At which biaxial strain in the (0001) plane does ZrHf4Se10 (P-3m1) reach a band gap of 0.57 eV, within 0.02 eV? I worked this out with r2SCAN+D3(BJ) calculations in GPAW. For the setting itself, the options are limited to -2.4, -1.6, -0.8 and 0 %.

The first run, at 0 %, gave 0.69 eV.

After the first result came back too high at an end of the range, the search could only go one way. −0.8 % was next in line and returned 0.58 eV.

Since that falls inside the tolerance, no further runs were needed. In total it took two runs.